A target volume per atom of 9.96 Å³ for MnNiO2 (P2/m), within 0.02 Å³, is approached by varying the biaxial strain in the (001) plane, with each run computed using PBE in VASP 6.6.1. The search was confined to the discrete settings -3, -1.5, 0, +1.5 and +3 %.

The search is started at −3 %, where 9.83 Å³ is obtained.

The value obtained so far was too low. Since stretching a crystal usually gives it more volume, the search was moved to −1.5 %, where 9.95 Å³ was obtained. The target of 9.96 Å³ is thus met within the tolerance, and no further runs were required.